Selection among gallium interstitials of a crystal with a prescribed defect formation energy

A defect formation energy of 2.94 eV, within 0.10 eV, is to be found among 9 gallium interstitials. Calculations with r2SCAN in VASP are carried out for one candidate at a time. For each candidate, the maximum shift of a host atom has already been calculated. The values are given below.

```
candidate  crystal structure                             defect  max. shift of a host atom (Å)
GaBAsP                  P3m1  Ga interstitial, cell of 37 atoms                          1.394
Ga3In2As5               Imm2  Ga interstitial, cell of 31 atoms                          0.236
GaCuS2                 I-42d  Ga interstitial, cell of 33 atoms                          0.804
Ga4InN5                  I-4  Ga interstitial, cell of 31 atoms                          1.185
Ga2Se3                    Cc  Ga interstitial, cell of 31 atoms                          1.029
Ga2BiSe4              P4/nnc  Ga interstitial, cell of 29 atoms                          0.049
Hf5Ga3              P6_3/mcm  Ga interstitial, cell of 33 atoms                          0.231
Al4GaAsP4                 Cm  Ga interstitial, cell of 31 atoms                          0.240
Sc5GaN6                 Amm2  Ga interstitial, cell of 25 atoms                          0.885
```

In earlier results for gallium interstitials, the defect formation energy mostly rises with the maximum shift of a host atom, a larger maximum shift of a host atom going with a higher defect formation energy. This trend guides the selection. As the first candidate, the Ga interstitial in GaCuS2 is taken. Its defect formation energy comes out as 3.99 eV. The value is too high. The next candidate is therefore the Ga interstitial in Ga3In2As5, whose maximum shift of a host atom is smaller, at 0.236 Å, and for which 2.92 eV is obtained. With this, the crystal that was sought has been found.